Calculations with PBE in the unnamed code are used to locate the isotropic strain at which the shortest interatomic distance of SiC (wurtzite) reaches 1.883 Å to within 0.003 Å. Runs are limited to -3, -2.4, -1.8, -1.2, -0.6 and 0 %, and no intermediate settings are available.

We begin at -2.4 %, which gives 1.848 Å. So far the value is too low. It is known that stretching the lattice lengthens the bonds. The search therefore moves to -0.6 %, which gives 1.882 Å. The result is within the tolerance of the target value, so no further runs are needed.